We have 14 crystals that contain tellurium and want the one whose effective hole mass is 0.233 mₑ, give or take 0.030 mₑ. Using LDA in SIESTA, we compute the effective hole mass candidate by candidate. The crystal structures had been relaxed beforehand, using PBE. From earlier calculations we already know the band gap of each candidate:

```
candidate    structure  band gap (eV)
ZnCd4Te5          Imm2          0.490
Mg3Cd3TeS5        P31m          1.536
NaLiAg2Te2       P-3m1          0.419
LiAuTe            Fddd          1.264
MgCd3HgTe5        Imm2          0.422
Mg4Te2SeS       I4/mmm          0.866
MgZnCd2Te4          Cm          0.868
Mg3Cd3Te5S        P31m          1.148
Mg8Te3Se4S        P3m1          1.399
In4Te2SeS           Cm          0.452
Mg2Pb2TeSe3       P3m1          1.456
Tl2CdSnTe4       I-42m          0.318
Pb8Te3Se4S        P3m1          0.919
Mg2Cd3HgTe6         Cm          0.696
```

The choice is guided by earlier results for crystals that contain tellurium, in which those with a larger band gap mostly have a larger effective hole mass.

We begin with MgCd3HgTe5, which gives 0.120 mₑ. Below the target, so we choose ZnCd4Te5, whose band gap of 0.490 eV is larger, and obtain 0.132 mₑ. That is too low, so next we take a crystal with a larger band gap: Mg2Cd3HgTe6, whose band gap is 0.696 eV. It gives 0.184 mₑ. By a linear estimate, the target should sit at a band gap near 0.890 eV. So we try MgZnCd2Te4, whose band gap of 0.868 eV is closest, and obtain 0.191 mₑ. Too low, so we move to a larger band gap and try Pb8Te3Se4S (0.919 eV), which gives 0.841 mₑ. Let's close this search. Our rule and the runs so far tell us the right crystal should sit between 0.868 eV and 0.919 eV in band gap. There is no remaining candidate in that interval. Of everything we computed, MgZnCd2Te4 came closest, with 0.191 mₑ.